# Adjusting share of Mg replaced by Cd to obtain a given volume per atom for MgSe (zinc blende)

At which share of Mg replaced by Cd does the volume per atom of MgSe (zinc blende) come to 28.5 Å³, within 0.1 Å³? I settle this with r2SCAN+rVV10 calculations in VASP. The set of settings I can compute is fixed to 0, 25, 50, 75 and 100 %, and no other setting can be checked.

I begin with a run at 25 % and obtain 26.6 Å³. The value is too low, but I do not yet know the direction. At 0 %, I obtain 26.0 Å³. I reverse the direction and run at 75 %. It yields 27.8 Å³. The direction was right, but the step too short. At 100 %, further on, the result is 28.5 Å³. The result lies within the tolerance. I end the search after four runs.